**Selecting from crystals of four elements by volume per atom**

We look for a crystal among 11 crystals of four elements whose volume per atom is 23.07 Å³, to within 0.80 Å³. Each candidate is calculated in turn with PBE, using SIESTA. The mean atomic mass of each candidate is already known and is listed in the following table.

| candidate | structure | mean atomic mass (u) |
|---|---|---|
| Al4In4Bi3As5 | Imm2 | 98 |
| Zr2TaWN2 | P4mm | 96 |
| Si2SnCO8 | Cmmm | 26 |
| MgZnSeS | Pmm2 | 50 |
| BaFe2PbO6 | P4/mmm | 55 |
| Li3AlNi3O8 | R-3m | 23 |
| Mg4CuBi2Sb3 | Pm | 94 |
| In4BAs4P | I4mm | 80 |
| Zr2HfTiN4 | Imma | 58 |
| HfTiVN3 | P3m1 | 53 |
| Al4Sb2PN | R3m | 50 |

For crystals of four elements, previous results indicate that the volume per atom is mostly larger where the mean atomic mass is higher. This trend is used to choose candidates.

For BaFe2PbO6, the first crystal calculated, the result is 12.19 Å³.

That is below the target, so we choose Mg4CuBi2Sb3, whose mean atomic mass of 94 u is higher. It gives 30.37 Å³.

A straight line through the last two results places the target at a mean atomic mass of about 78 u. The closest remaining candidate is In4BAs4P (80 u), which gives 22.79 Å³.

Since this is within the tolerance of the target, no further crystals need to be examined.